Tuning VN (P4/nmm) to a chosen density by varying the pressure

We want to find the pressure that brings the density of VN (P4/nmm) to 6.32 g/cm³, give or take 0.01 g/cm³, using PBE in VASP 6.6.1. Runs can be done at 0, 2, 4 and 8 GPa, but not at any setting in between or beyond.

We start at 0 GPa and get 6.16 g/cm³. So far the value is too low. Since pressure raises the density, the next setting to try is 4 GPa, which gives 6.24 g/cm³. From a straight line through the two latest results, the target should be reached at about 8.0 GPa. Running at 8 GPa, the nearest option, gives 6.32 g/cm³. This lies within the tolerance, and we stop here after three runs.